An ionisation energy of 7.533 eV, to within 0.090 eV, is sought among 8 films with (010) faces. One candidate at a time is calculated with vdW-DF2 in SIESTA 5.4.2. The geometries used here had been relaxed with PBEsol.

The table below lists the candidates together with their band gap, as obtained in earlier calculations.

| candidate | crystal structure | film | band gap (eV) |
|---|---|---|---|
| YTaO4(010) | P2/c | 16.3 Å | 4.07 |
| GaInN2(010) | Cm | 6.7 Å | 0.89 |
| NaLiY2Se4(010) | C2/m | 10.1 Å | 1.41 |
| Pb2O3(010) | Cmcm | 11.1 Å | 1.16 |
| CaCdS2O8(010) | Amm2 | 3.5 Å | 3.07 |
| KIO3(010) | P2_1/m | 6.4 Å | 3.83 |
| Ge3Sn(010) | P2_1/m | 4.1 Å, H-capped | 2.45 |
| PdSeS(010) | P2_1/c | 5.7 Å | 0.57 |

Earlier results for films with (010) faces show that a larger band gap mostly goes with a higher ionisation energy. This is used to guide the choice of candidates. For GaInN2(010), the first candidate, an ionisation energy of 5.734 eV is calculated. As the value lies below the target, CaCdS2O8(010) is selected, having a larger band gap of 3.07 eV. It gives 7.485 eV. This crystal is accordingly taken as the one that was looked for, and no further crystals are examined.